Which of 12 crystals that contain potassium has a mean nearest-neighbour distance of 2.4242 Å, within 0.0500 Å, was determined by calculating the mean nearest-neighbour distance of the candidates one by one with SevenNet-0+D3(BJ) in SevenNet. The table below summarizes the mean atomic mass of the candidates, which was known prior to the search.

<table>
<tr><th>candidate</th><th>mean atomic mass (u)</th></tr>
<tr><td>KCl (rock salt)</td><td>37.3</td></tr>
<tr><td>KTaO3 (R-3)</td><td>53.6</td></tr>
<tr><td>K2CO3 (P6_3/mmc)</td><td>23.0</td></tr>
<tr><td>K3NaTe2O8 (P-3m1)</td><td>37.4</td></tr>
<tr><td>K2BrCl (Cm)</td><td>48.4</td></tr>
<tr><td>K2TaNbO6 (P4mm)</td><td>44.8</td></tr>
<tr><td>K2BaMgP2O8 (P-3m1)</td><td>30.7</td></tr>
<tr><td>RbKBi2F8 (P2/m)</td><td>57.9</td></tr>
<tr><td>KAlF4 (Cmmm)</td><td>23.7</td></tr>
<tr><td>KLaZr2O6 (P4/mmm)</td><td>45.6</td></tr>
<tr><td>K2TaNbO6 (Fm-3m)</td><td>44.8</td></tr>
<tr><td>K2NiO2 (I4/mmm)</td><td>33.8</td></tr>
</table>

Among crystals that contain potassium, a higher mean atomic mass has been found in earlier results to go mostly with a larger mean nearest-neighbour distance, and the selection was guided accordingly. A value of 2.0515 Å was obtained for the first candidate, K3NaTe2O8. As the value was too low, KLaZr2O6 was taken next because of its higher mean atomic mass of 45.6 u. A value of 2.2390 Å was obtained. According to a linear estimate, the target corresponded to a mean atomic mass of about 53.7 u. The next candidate was KTaO3 (53.6 u), which gave 2.0811 Å. Contrary to expectation, the value obtained for KTaO3 lies further from the target, showing that the mean atomic mass alone does not govern the outcome. The search was continued. Since the value fell short of the target, RbKBi2F8, with a higher mean atomic mass of 57.9 u, was calculated next, yielding 2.3914 Å. Since this result lies within the tolerance, the search was concluded with this crystal.